# Locating a target value of maximum gap near the Fermi level among iodine-doped crystals

This section describes a search among 11 iodine-doped crystals for a maximum gap near the Fermi level of 0.8 eV (tolerance 0.1 eV). Candidates were calculated sequentially with PBE in GPAW. Earlier calculations provide the change in volume per atom for every candidate. These values are collected in the following table.

| candidate | crystal structure | defect | change in volume (%) |
|---|---|---|---|
| Al2S3 | R-3c | I-doped, cell of 30 atoms | 4.293 |
| Zn2TeSe | P-4m2 | I-doped, cell of 32 atoms | 2.121 |
| CuBS2 | I-42d | I-doped, cell of 32 atoms | 3.526 |
| Zn3CdSe4 | Pmm2 | I-doped, +1.2% biaxial strain in the (100) plane, cell of 32 atoms | 2.128 |
| ZnSe | I-4m2 | I-doped, −1% biaxial strain in the (001) plane, cell of 32 atoms | 2.620 |
| KLiTe | P4/nmm | I-doped, −1% biaxial strain in the (001) plane, cell of 24 atoms | 4.587 |
| Cs2Au2Br3Cl3 | Fmm2 | I-doped, cell of 30 atoms | 1.244 |
| Te2Se | C2 | I-doped, cell of 27 atoms | -1.060 |
| MgZn2SeS2 | P3m1 | I-doped, +1.5% biaxial strain in the (0001) plane, cell of 24 atoms | 2.387 |
| ZnCdSe2 | P3m1 | I-doped, cell of 36 atoms | 2.657 |
| MgZn5S6 | P3m1 | I-doped, cell of 36 atoms | 3.906 |

Previous results for iodine-doped crystals show a general tendency for the maximum gap near the Fermi level to be larger when the change in volume per atom is larger, and candidates were chosen with this in mind.

For I-doped ZnSe, taken first, the result is 1.1 eV. Since the result is too high, a candidate with a smaller change in volume per atom was selected, namely I-doped Zn2TeSe (2.121 %), which gives 0.8 eV. This is the crystal sought, identified after two runs.